## Search of crystals that contain titanium for a set value of mean nearest-neighbour distance

A mean nearest-neighbour distance of 2.4860 Å, to within 0.0300 Å, is sought among 11 crystals that contain titanium. Each candidate in turn is calculated with MACE-MPA-0 in MACE. The table below gives the known mean atomic mass of each candidate.

```
candidate     structure  mean atomic mass (u)
RbLuTi2O6          Amm2                 45.22
TiSi2O6              C2                 22.23
KLaHfTiO6          Pmm2                 50.04
TiCrAlC           P-3m1                 34.71
Ti2TaAl3           Pmmm                 59.60
HfTiGe2O8            Cm                 41.63
TiFe2O5            Cmcm                 29.94
Hf3Ti2Nb2C7        Imm2                 64.36
TiTaAl3Co6Ni       Pmm2                 60.17
Ti2Si3Ge           C222                 42.10
TiW           CsCl type                115.85
```

Previous work on crystals that contain titanium shows that a higher mean atomic mass usually goes with a larger mean nearest-neighbour distance. Within crystals that contain titanium, this serves as a guide when choosing which candidate to calculate.

The first candidate is RbLuTi2O6, with a mean nearest-neighbour distance of 2.0065 Å. This is too low, so the next candidate has a higher mean atomic mass: TiTaAl3Co6Ni, with 60.17 u. It gives 2.4820 Å. The search therefore ends here, after two runs, with this crystal as the answer.